# ScN (rock salt): reaching a set density by adjusting biaxial strain in the (001) plane

My target is a density of 4.34 g/cm³ for ScN (rock salt), with a tolerance of 0.02 g/cm³. I vary the biaxial strain in the (001) plane and calculate each setting with PET-OMat-S in UPET 0.3.1. For this question I am limited to the settings -3, -1.5, 0, +1.5 and +3 %, and I cannot place runs between them.

At 0 % I get 4.25 g/cm³. The value so far was too low. Since stretching a crystal usually lowers its density, I moved to -1.5 %, on the side this points to, and obtained 4.34 g/cm³. This result lies within the tolerance, and I ended the search at this point.